The target is a lattice parameter b of 12.041 Å for Ga3AsP2 (Cc), to within 0.050 Å. The setting varied is share of Ga replaced by In, and each run uses r2SCAN in the unnamed code. Calculations are available only at the following settings: 0, 33.3, 66.7, 83.3 and 100 %.

At 83.3 %, the starting point, the result is 12.509 Å. This is too high. A single run does not show which way to go, so a second run is made at 100 %. It gives 12.671 Å.

On a straight line through the previous two results the target falls at about 35 %. Running at 33.3 %, the nearest setting, gives 12.046 Å. With that, the result lies within the tolerance, and the search stops after three runs.